# Searching crystals of three elements for a crystal of given volume per atom

Goal: find, among 13 crystals of three elements, one with a volume per atom of 11.81 Å³ (±0.50 Å³). Each candidate is calculated in turn with PBE in Quantum ESPRESSO. The table gives the mean atomic mass, known beforehand for all candidates.

```
candidate         structure  mean atomic mass (u)
AgNbO3                  R3c                  49.8
NiPdP                 P-62m                  65.4
Zn2P2O7                C2/m                  27.7
YAl3N4                 C2/m                  28.2
ScTaO4                 P2/c                  48.3
Sr2CuO3                Immm                  47.8
Al6Cu2Rh               C2/m                  43.5
KBiO3      cubic perovskite                  59.2
TiSnO4                 Pnc2                  38.4
CaFe2As2             I4/mmm                  60.3
Li8NbO6                 R-3                  16.3
In5AsP4               I-4m2                  77.3
NaAgCl2                P3m1                  50.4
```

For crystals of three elements, previous calculations show mean atomic mass and volume per atom mostly rising together: a higher mean atomic mass, a larger volume per atom. The choice follows from that.

The first candidate is Sr2CuO3, with a volume per atom of 14.87 Å³.

Too high. A lower mean atomic mass should help, so TiSnO4 (38.4 u) comes next and yields 11.48 Å³.

This crystal fits, so the search stops.